## Screening crystals of space group P-6m2 by minimum direct gap

The search covers 11 crystals of space group P-6m2 and seeks a minimum direct gap of 4.209 eV, within 0.080 eV. Each step is one G0W0@PBEsol calculation in VASP 6.6.1. The crystal structures were relaxed beforehand with PBE.

Each candidate's mean atomic mass, known in advance, is given below.

| candidate | mean atomic mass (u) |
|---|---|
| AlBN2 | 16 |
| Al3InN4 | 31 |
| ScAlN2 | 25 |
| InB3N4 | 25 |
| La2ZnP2Te | 89 |
| GaAlN2 | 31 |
| Sc3AlN4 | 27 |
| Sr2TlAsI2 | 118 |
| Y2MgTe4 | 102 |
| Y2MgSe4 | 74 |
| BaLiAs | 73 |

In earlier results for crystals of space group P-6m2, mean atomic masses and minimum direct gaps mostly move in opposite directions. A higher mean atomic mass thus suggests a smaller minimum direct gap. First candidate: GaAlN2, with 2.898 eV. To raise the result, the next crystal has a lower mean atomic mass: AlBN2, 16 u, giving 4.203 eV. This is the crystal sought, and the search stops here after two runs.